**Minimum direct gap among crystals of space group I-4m2**

To find which of 11 crystals of space group I-4m2 came to a minimum direct gap of 2.652 eV, within 0.090 eV, candidates were calculated singly in SIESTA with AM05. Below, the already known mean atomic mass is listed for every candidate.

```
candidate  mean atomic mass (u)
Al2In3N5                  46.85
ZrHfS4                    66.33
B3Sb2As                   58.48
AlGa2As3                  65.20
TiGeO4                    30.75
AlGa2P3                   43.23
TiSnO4                    38.43
AlGa2Sb3                  88.62
Al2Ga3Sb5                 87.19
Ga2InN3                   49.38
Al2In3P5                  55.33
```

Among crystals of space group I-4m2, a higher mean atomic mass had mostly gone with a smaller minimum direct gap in earlier results. The choice was guided by this.

AlGa2As3 was calculated first. Its minimum direct gap was 0.852 eV. To raise the value, TiGeO4 was calculated next, its mean atomic mass being 30.75 u and thus lower. The result was 2.616 eV. This was the crystal sought, and the search ended after two runs.